Crystals that contain bromine: a search by minimum direct gap

The task is to find, among 11 crystals that contain bromine, a crystal whose minimum direct gap is 1.232 eV within 0.100 eV. I run PBE in GPAW 26.7.0 for one candidate after another. Here is the formation energy of each candidate, as known from previous calculations.

```
candidate     structure  formation energy (eV/atom)
CsPbBrCl2        P4/mmm                       −1.51
NaAg4Br5           C2/m                       −0.64
NaLiBr2          P4/mmm                       −1.42
Cd3Br4F2         I4/mmm                       −1.25
Cs2IBr           P4/mmm                       −1.74
Cs2Sn4Br5Cl5         Cm                       −1.25
CsGeBr2Cl            Cm                       −1.29
KInBr2            P-3m1                       −1.27
Na2LiBr2Cl         P3m1                       −1.70
Cu2IBr           Pmc2_1                       −0.28
KHgBr3             R-3c                       −1.06
```

For crystals that contain bromine, a higher formation energy has mostly gone with a smaller minimum direct gap in earlier results, and this guides my choice.

I start with CsGeBr2Cl. The calculation gives 1.403 eV.

Since the value is too high, I move to Cs2Sn4Br5Cl5, whose formation energy is higher at −1.25 eV/atom. The result is 3.053 eV.

This does not follow the rule of thumb: the result for Cs2Sn4Br5Cl5 is further from the target. So formation energy is not everything, and the search goes on. Since the value is too high, I move to NaAg4Br5, whose formation energy is higher at −0.64 eV/atom. The result is 1.223 eV.

That fits 1.232 eV within the tolerance, and the search ends after three runs.